## The biaxial strain in its plane at which Sn2SeS (single layer) attains a prescribed minimum direct gap

We determine the biaxial strain in its plane for which the minimum direct gap of Sn2SeS (single layer) comes to 1.89 eV, within 0.01 eV, by a sequence of calculations with PBE0@PBE in GPAW. Before these calculations, the structures were relaxed with PBEsol. At settings other than 0, +0.75, +1.5 and +2.25 %, no runs could be done.

Starting at +0.75 %, one obtains 1.93 eV. The result exceeds the target, and one run alone does not show which way the setting should change. A second run at +1.5 % gives 1.98 eV. A straight line fitted through the two latest points meets the target near +0.15 %. The closest setting available, 0 %, yields 1.89 eV. With this value the tolerance is met, and the search is complete.

For reference, the complete sequence of runs is given below.

| strain (%) | minimum direct gap (eV) |
|---|---|
| 0.75 | 1.93 |
| 1.5 | 1.98 |
| 0 | 1.89 |